Screening crystals that contain indium for a target Debye temperature

To find which of 9 crystals that contain indium had a Debye temperature of 580 K (tolerance 20 K), I calculated the Debye temperature candidate by candidate using the unnamed code with PBEsol.

The table below lists the mean nearest-neighbour distance of each candidate, taken from earlier calculations.

```
candidate,structure,mean nearest-neighbour distance (Å)
AlInAu2O4,R-3m,2.042
InCuAu2,P-6m2,2.730
Sc5InN6,C2/m,2.214
AlInO3,R32,1.973
InAg2BS4,I-4,2.146
ScIn3N4,Pm-3m,2.305
In2Ni,P4/mmm,2.654
In2Se2S,P1,2.522
ScAlIn2N4,Cm,2.002
```

Earlier results for crystals that contain indium showed that those with a larger mean nearest-neighbour distance mostly had a lower Debye temperature, so I used that to guide the choice.

First I calculated InCuAu2. Its Debye temperature was 148 K. Too low, so I moved to a smaller mean nearest-neighbour distance and tried InAg2BS4, whose mean nearest-neighbour distance is 2.146 Å. The result was 249 K. That was too low, so I took a crystal with a smaller mean nearest-neighbour distance next: AlInO3, with a mean nearest-neighbour distance of 1.973 Å. It gave 588 K. The result was within the tolerance, so the search among the crystals ended here after three runs.